Target: a density of 7.559 g/cm³, within 0.200 g/cm³, among 10 crystals of three elements. Each candidate is calculated separately with optB86b-vdW in VASP 6.6.1. The following table gives the mean atomic mass, known beforehand, for every candidate.

| candidate | mean atomic mass (u) |
|---|---|
| Na2SnPb (P6_3/mmc) | 93 |
| B4AsP3 (Cm) | 26 |
| CoCuSn8 (C222) | 107 |
| Cd2SO (P3m1) | 68 |
| BaMg2O3 (Immm) | 39 |
| SrGa2Pt3 (P6/mmm) | 135 |
| HfTi3O8 (Cmmm) | 38 |
| ZrGeO4 (P-4m2) | 38 |
| GeSnP2 (R3m) | 63 |
| WAsBr (P-3m1) | 113 |

Trend for crystals of three elements from earlier results: higher mean atomic mass, mostly higher density. The search follows this trend.

1. First, GeSnP2 is calculated, giving 3.870 g/cm³.
2. Below target, so the next choice is WAsBr, with a higher mean atomic mass of 113 u. It yields 9.260 g/cm³.
3. From the last two results, a linear estimate places the target at a mean atomic mass of about 97 u. The candidate nearest to this is Na2SnPb, with a mean atomic mass of 93 u. It gives 5.049 g/cm³.
4. Linear estimate from the last two points: target at a mean atomic mass of about 105 u. Closest remaining candidate: CoCuSn8, at 107 u. Result: 7.696 g/cm³.

This is within the tolerance of the target, so this crystal is the one sought.